Finding a target band gap among crystals of three elements

The aim is to find, among 9 crystals of three elements, one with a band gap of 2.310 eV (tolerance 0.090 eV). Each candidate is calculated in turn with SCAN in GPAW. All calculations use structures relaxed previously with PBE. The table lists the candidates and their mean atomic mass, which is known in advance.

```
candidate	structure	mean atomic mass (u)
Ga2CdO4	spinel	45.12
YIn2N3	Immm	60.09
AlGaSe3	R32	66.72
TiGa2Ag	Heusler	73.80
Ga3SbAs2	P3m1	80.13
GaIn2Bi3	P3m1	154.38
Ga3InO6	R3	42.00
Al3As2P	Cc	43.63
PbTiO3	P4mm	60.61
```

Earlier results for crystals of three elements show that those with a higher mean atomic mass mostly have a smaller band gap. That guides the choice here.

First candidate: Al3As2P, with a band gap of 1.802 eV. Since the value is too low, a lower mean atomic mass is needed. Ga3InO6, with 42.00 u, gives 2.393 eV. This crystal meets the target within the tolerance. Total: two runs.